The aim is to find the biaxial strain in the (0001) plane at which HfVS4 (P-3m1) has a maximum atomic spin moment of 1.34 μB, to within 0.01 μB. Calculations use PBE in CP2K 2026.2. All crystals entered the calculations in structures previously relaxed with PBE+D3(BJ). Calculations can be done at -2, -1, 0, +1 and +2 % only, which sets the resolution of the answer.

The first run, at +1 %, gives 1.41 μB. Too high, but a single run does not tell us the direction. At 0 % the result is 1.37 μB.

The straight line through the last two results meets the target at roughly −0.8 %. Running at the nearest setting, −1 %, gives 1.33 μB. With this, the target is met and the search is complete.